The question is which of 14 crystals that contain bismuth has a band gap within 0.100 eV of 2.823 eV. PBE calculations in VASP are done for one candidate at a time. From earlier calculations, the mean nearest-neighbour distance of each candidate is known. The values are given in the following table.

```
candidate   structure  mean nearest-neighbour distance (Å)
LiBiTe2          R-3m                               3.0794
NaZr2BiO6        C2/m                               2.0716
NaBiO2           C2/c                               2.2192
LiBiTe2           R3m                               2.8655
InCu3AgBi       P-6m2                               2.6595
ScBiO3            R3m                               2.0670
DyBi        NiAs type                               3.2375
YSc2BiO6        P-3m1                               2.1317
BiCl3       ReO3 type                               2.7155
LaBi2BrO4      P4/mmm                               2.4659
TaBiO4       I4_1/amd                               1.9540
Ag3Bi      Cu3Au type                               3.0987
NbSn2BiO6      P4/mmm                               2.2408
RbNaBi2O4          C2                               2.2311
```

Earlier results for crystals that contain bismuth show that those with a larger mean nearest-neighbour distance mostly have a smaller band gap. This was used to guide the choice.

The first candidate is BiCl3, with a band gap of 1.254 eV. Too low a value calls for a smaller mean nearest-neighbour distance. The next candidate, YSc2BiO6 with 2.1317 Å, gives 1.464 eV. The value is under the target. Next is TaBiO4, whose mean nearest-neighbour distance is smaller, at 1.9540 Å. The result is 2.969 eV. A straight line through the last two results puts the target at a mean nearest-neighbour distance of about 1.9712 Å. Of the candidates left, ScBiO3 comes nearest, with 2.0670 Å, and it gives 2.837 eV. This is the crystal being searched for, and the search ends after four runs.